Using PBE+D3(BJ) in Quantum ESPRESSO 7.5, we search for the pressure that gives B2PN (Cmm2) a volume per atom of 12.0 Å³, within a tolerance of 0.1 Å³. Calculations can be done at 0, 1.5, 3, 4.5 and 6 GPa and at no other settings.

At 0 GPa, the first result is 12.6 Å³. So far the result is too high. We know that pressure lowers the volume per atom. That points us to 1.5 GPa, and this run gives 12.0 Å³. That is within the tolerance, so the search ends here after two runs.